### Search for a specified mean nearest-neighbour distance among crystals of space group R3m

This memo describes a search among 13 crystals of space group R3m for one with a mean nearest-neighbour distance of 2.5203 Å, within 0.0300 Å. Candidates are calculated one by one with PET-OMat-S in UPET 0.3.1.

Known values of the mean atomic mass for the candidates are as follows.

| candidate | mean atomic mass (u) |
|---|---|
| GaCdAsSe | 84.01 |
| ZnSiN2 | 30.37 |
| AlGaSbAs | 73.35 |
| GaIn4Sb3P2 | 95.62 |
| Mg4ZnCd3Te8 | 95.04 |
| ZnS | 48.72 |
| MgPbSeC | 80.62 |
| ZrHf2GeO8 | 54.07 |
| Be3PbSe2S2 | 57.04 |
| LaCrFeO4 | 44.39 |
| GaAuSeS | 94.43 |
| AlGaBi2 | 128.67 |
| CoNi3Ag4 | 83.31 |

For crystals of space group R3m, earlier results indicate that the mean nearest-neighbour distance is mostly larger where the mean atomic mass is higher. This trend is used to select the next candidate.

The first candidate is LaCrFeO4, whose mean nearest-neighbour distance comes out as 2.0579 Å.

With the result too low, a candidate with a higher mean atomic mass is selected, namely GaCdAsSe at 84.01 u. It yields 2.5398 Å.

This crystal matches the target of 2.5203 Å within the tolerance. The search ends after two runs.